Here is our question. At which pressure does the density of Ga2TeSe (P-6m2) reach 5.567 g/cm³, within 0.030 g/cm³? We answer it with PBE+D3(BJ) calculations in GPAW 26.7.0. Keep in mind that only a few settings are available. They are 0, 1, 2 and 4 GPa.

At 0 GPa, the first calculation yields 5.263 g/cm³. The current value is too low. Here the physics helps, since pressure raises the density. The next setting is therefore 1 GPa. It gives 5.434 g/cm³. A straight line through the two latest points crosses the target at roughly 1.8 GPa. So we go to 2 GPa, the nearest setting. This gives 5.575 g/cm³. We have hit the target within the tolerance. The search is over.